The task is to determine the biaxial strain in the (100) plane at which the density of AlGa3In2N6 (Cm) reaches 5.94 g/cm³, within 0.02 g/cm³. This is addressed by calculations with PBE in VASP. Calculations are available only at the following settings: -1.2, 0, +1.2 and +2.4 %.

At -1.2 %, the initial run gives 6.00 g/cm³. At this stage the result is too high. It is known that stretching a crystal usually lowers its density. The search therefore moves to +1.2 %, where the value is 5.82 g/cm³. Drawing a straight line through the two most recent results gives an estimate of about -0.4 %. At 0 %, the nearest setting available, the value is 5.91 g/cm³. The neighbouring settings -1.2 % and 0 % give results on either side of 5.94 g/cm³, and both miss the tolerance. The best available setting is therefore 0 %, with 5.91 g/cm³. On a straight line between the two results, the target corresponds to about -0.4 %.